Reaching a chosen volume per atom in VInN2Cl2 (Cm) by adjusting biaxial strain in the (100) plane

At which biaxial strain in the (100) plane does the volume per atom of VInN2Cl2 (Cm) reach 18.1 Å³, within 0.1 Å³? To answer this, calculations with PBE+D3(BJ) in GPAW 26.7.0 are run at several settings. Runs can be made at -3, -2, -1 and 0 %, but not at values in between or beyond these.

The first run, at 0 %, gives 18.7 Å³. The result up to this point is too high. It is known that stretching a crystal usually gives it more volume, so the setting has to be shifted accordingly, and with −1 % the calculation gives 18.5 Å³.

From the last two points, a straight line hits the target at about −3.0 %. Running at −3 %, as close as the settings allow, yields 18.0 Å³. That is within the tolerance around the target of 18.1 Å³, which brings the search to an end.

The following table brings together all of these runs and keeps them in the order in which they were made.

| strain (%) | volume per atom (Å³) |
|---|---|
| 0 | 18.7 |
| −1 | 18.5 |
| −3 | 18.0 |